I wanted one of 13 crystals that contain indium with a volume per atom of 11.2 Å³, within 0.8 Å³. The candidates were calculated one by one with PBE in VASP 6.6.1. For each candidate, the mean atomic mass is already available:

```
candidate         structure  mean atomic mass (u)
InB2PN2                P3m1                  32.6
Ga3InP4                  Pm                  56.0
InFeAsS              P4/nmm                  69.4
Er5InNi2             I4/mcm                 133.6
GaInAg2Te4              I-4                 113.8
AlGaIn2Sb2As2            Pm                  90.0
InTe              NiAs type                 121.2
Er12In3Fe2           I4/mmm                 144.9
InCu2Ag                  Pm                  87.4
LiInSn         half-Heusler                  80.2
Ga3InBi3P               R3m                 122.7
Al4InAs2P3              R3m                  46.6
Sc4In2BN7              Imm2                  37.0
```

Among crystals that contain indium, the earlier data show mean atomic mass and volume per atom mostly rising together: a higher mean atomic mass usually means a larger volume per atom. The choice of candidates follows that.

1. The first calculation is for InCu2Ag. It gives 16.1 Å³.
2. Too high. Moving to a lower mean atomic mass, the next candidate is Ga3InP4 (56.0 u), which gives 22.2 Å³.
3. Ga3InP4 went in the opposite direction to what the mean atomic mass suggested, so the mean atomic mass is only a rough guide. Since the result is above the target, I picked a crystal with a lower mean atomic mass, Sc4In2BN7 with 37.0 u, and got 11.6 Å³.

It's within the tolerance, so this is the one. Total: three runs.